# A numerical search through crystals that contain lead for a wanted minimum direct gap

Aim: a crystal among 10 crystals that contain lead with a minimum direct gap of 2.3 eV, within 0.1 eV. Method: r2SCAN+rVV10 in VASP, one candidate at a time. Before these calculations, I had relaxed the crystal structures with rVV10. The candidates and their known mean atomic masses:

```
candidate    structure  mean atomic mass (u)
SrPbPI            Pmm2                 113.2
SrPbPBr           Pmm2                 101.4
SnPbO2          Cmc2_1                  89.5
TiSnPb2O6         P4mm                  67.7
Pb4TeSeSO           Pm                 135.4
TaPb2BiO6         Pmm2                  90.0
ScTaPb2O6         Pmm2                  73.6
LaTaPb2O6         Pmm2                  83.0
PbO             P4/nmm                 111.6
PbAs2Te2Se2       R-3m                 110.0
```

Among crystals that contain lead, a higher mean atomic mass has mostly gone with a smaller minimum direct gap in earlier results. I let this guide my choice.

1. My first calculation is for TiSnPb2O6. It gives 2.8 eV.
2. The last value is too high. I continue with LaTaPb2O6, whose mean atomic mass of 83.0 u is higher, and get 2.3 eV.

This crystal is the one I was looking for, so the search ends here.